# Finding the biaxial strain in the (0001) plane that gives WMoTeS3 (P3m1) a chosen volume per atom

We want to know the biaxial strain in the (0001) plane at which WMoTeS3 (P3m1) has a volume per atom of 19.788 Å³, to within 0.040 Å³. The runs below were done with PET-OMat-S+D3(BJ) in UPET. Calculations are available only at the following settings: 0, +1, +2 and +3 %.

The search begins with a run at +2 %. The result is 19.557 Å³.

At this point the result is too low. It is known that stretching a crystal usually gives it more volume. The search therefore continues with +3 %, and the value becomes 19.814 Å³.

This is within the tolerance, so the search stops here.

Interpolation between the runs places an exact 19.788 Å³ at about +2.90 %.